This entry follows a search among 14 crystals that contain oxygen for a volume per atom of 17.082 Å³, to within 0.400 Å³. Each candidate was calculated in turn with r2SCAN+D3(BJ) in VASP 6.6.1.

For each candidate the mean atomic mass is already known. It is listed here.

| candidate | structure | mean atomic mass (u) |
|---|---|---|
| MgSn3O4 | P4mm | 55.6 |
| CuAs2O4 | P4_2/mbc | 39.6 |
| LiLa4AuO8 | Cmmm | 63.4 |
| Al2O3 | C2/m | 20.4 |
| Ag2O3 | Pn-3m | 52.7 |
| LaAl2BiO6 | P4_2/mcm | 49.8 |
| CuGeH12N2O6 | P-1 | 12.4 |
| HgH3CSO3 | C2/c | 32.9 |
| LaAgO2 | R-3m | 69.7 |
| SO2 | Aea2 | 21.4 |
| SnO2 | CdI2 type | 50.2 |
| La2SeO2 | P-3m1 | 77.8 |
| MnH4SCl2O | C2 | 19.8 |
| Cd2FeClO3 | P4/nmm | 52.0 |

Earlier results for crystals that contain oxygen show that those with a higher mean atomic mass mostly have a larger volume per atom. This guides the choice of the next candidate.

First in line is Ag2O3. Its volume per atom is 12.535 Å³. The value falls short, which points to a crystal with a higher mean atomic mass. Next is La2SeO2 (77.8 u), giving 20.512 Å³. A straight line through the last two results puts the target at a mean atomic mass of about 67.0 u. Of the crystals left, LaAgO2 comes nearest (69.7 u), and it gives 19.173 Å³. A straight-line estimate through the last two results lands at a mean atomic mass of about 57.1 u. Since MgSn3O4, at 55.6 u, is closest among the rest, it was run next and gave 17.305 Å³. The search is finished: this is the crystal that was sought, found after four runs.